**A crystal with the wanted electron affinity among films that contain carbon**

Here is how I searched 13 films that contain carbon for an electron affinity of 2.18 eV, within 0.08 eV. The runs used PBEsol in VASP, one candidate at a time. I didn't relax the structures with the method used here. They had been relaxed with PBE beforehand.

These are the band gaps from earlier calculations, one per candidate.

| candidate | crystal structure | film | band gap (eV) |
|---|---|---|---|
| Si4Ge2SnC3(11-20) | R3m | 3.5 Å | 0.582 |
| TiC(110) | zinc blende | 10.0 Å | 0.235 |
| GeSn2C(11-20) | P3m1 | 7.9 Å | 0.343 |
| SnC(11-20) | wurtzite | 5.4 Å, H-capped | 2.862 |
| SiGeC(11-20) | P3m1 | 10.0 Å | 0.195 |
| Si6SnC(11-20) | R3m | 3.8 Å | 0.175 |
| SiC(10-10) | wurtzite | 16.1 Å, H-capped | 2.393 |
| Si2GeC(11-20) | R3m | 3.4 Å | 0.577 |
| Si3Ge3SnC(010) | Cm | 3.8 Å | 0.701 |
| GePb2C(11-20) | R3m | 4.1 Å | 0.455 |
| Ge3C(11-20) | – | 7 Å, Ge at the surface | 0.176 |
| SnGeSiC(11-20) | R3m | 3.8 Å | 0.817 |
| Al4C3(11-20) | R-3m | 8.4 Å | 0.952 |

Earlier results for films that contain carbon show that those with a larger band gap mostly have a smaller electron affinity. I used that to pick the next candidate.

First up was Si2GeC(11-20). The result was 4.27 eV. The result was above the target. So I went to a larger band gap and chose SnC(11-20) (2.862 eV). That gave 2.14 eV. This one fits, so I stopped here.